Tuning the volume per atom of BiSe (P-3m1) by biaxial strain in the (0001) plane

The aim of this search is to find the biaxial strain in the (0001) plane at which the volume per atom of BiSe (P-3m1) reaches 28.699 Å³, within 0.020 Å³. Each setting is checked by a calculation with SevenNet-l3i5+D3(BJ) in SevenNet. No runs can be made between the listed settings, which are -2.4, -1.6, -0.8 and 0 %.

At 0 %, the starting point, the result is 29.192 Å³. The latest result is too high. The next setting is taken from the side indicated by the fact that stretching a crystal usually gives it more volume, so the search proceeds to -1.6 %, where the value is 28.881 Å³.

A linear estimate based on the last two runs gives about -2.54 %, and the run at the nearest available setting, -2.4 %, results in 28.712 Å³. Since the result falls inside the tolerance, the search is complete after three runs.

The following table gathers the runs from the preceding steps, kept in the order in which they were made.

| strain (%) | volume per atom (Å³) |
|---|---|
| 0 | 29.192 |
| -1.6 | 28.881 |
| -2.4 | 28.712 |